### ZnSnO2 (Pm): determination of the pressure required for a specified density

This memo sets out a search for the pressure giving ZnSnO2 (Pm) a density of 7.099 g/cm³ within 0.070 g/cm³, using PBE calculations in GPAW. Calculations can only be run at the following settings: 0, 4, 8 and 16 GPa.

A first calculation at 0 GPa yields 5.651 g/cm³. It is known that pressure raises the density. As the present value is too low, the next run uses 4 GPa, which returns 6.181 g/cm³. A straight line through the last two runs suggests 10.9 GPa. The nearest setting that can be used is 8 GPa, giving 6.541 g/cm³. Drawing a straight line through the two most recent results puts the target near 14.2 GPa. At 16 GPa, the closest available setting, the result is 7.050 g/cm³. The target is met at 16 GPa, with 7.050 g/cm³. The search took four runs.

The runs described above are listed below in the order in which they were carried out.

```
pressure (GPa)  density (g/cm³)
0                         5.651
4                         6.181
8                         6.541
16                        7.050
```